## The lattice parameter a of SnS2 (CdI2 type) as a function of pressure

I sought the pressure at which the lattice parameter a of SnS2 (CdI2 type) comes to 3.608 Å with a tolerance of 0.003 Å, running PBE+D3(BJ) calculations in VASP 6.6.1 at several settings. The available data are limited to the settings 0, 1.5, 3, 4.5 and 6 GPa.

At 0 GPa, the starting point, the result is 3.667 Å. The search has so far produced a value that is too high. As pressure usually shortens the lattice parameters, the setting to try next is 3 GPa. Its result is 3.632 Å. Drawing a straight line through the two most recent points, I expect the target at about 5.1 GPa. The nearest setting I can use is 4.5 GPa, giving 3.616 Å. The direction was right, the distance too small. Going on to 6 GPa, I find 3.602 Å. The closest I can get is 6 GPa, which gives 3.602 Å. The target of 3.608 Å lies between the results for 4.5 GPa and 6 GPa, neighbouring settings with no other available setting between them, and neither is within the tolerance. Joining the two results by a straight line, I find the target at about 5.4 GPa.